**Adjustment of the density of GaBP2 (P3m1) by biaxial strain in the (0001) plane**

The question addressed here is what biaxial strain in the (0001) plane gives GaBP2 (P3m1) a density of 3.625 g/cm³, within 0.010 g/cm³. It is answered by a sequence of PET-OMat-S calculations in UPET 0.3.1. Calculations are available only at the following settings: 0, +1.2, +2.4 and +3.6 %.

The first run, at 0 %, gives 3.693 g/cm³. So far the result is too high. It is known that stretching a crystal usually lowers its density. The search therefore moves to +2.4 %, which yields 3.548 g/cm³. A linear estimate based on the last two results places the target near +1.1 %. The closest setting that can be used is +1.2 %, and it yields 3.619 g/cm³. The result is within the tolerance, so no further run is needed. In total, three runs were made.

A complete list of the runs, arranged in the order in which they were made, is given in the table below.

```
strain (%)  density (g/cm³)
0                     3.693
2.4                   3.548
1.2                   3.619
```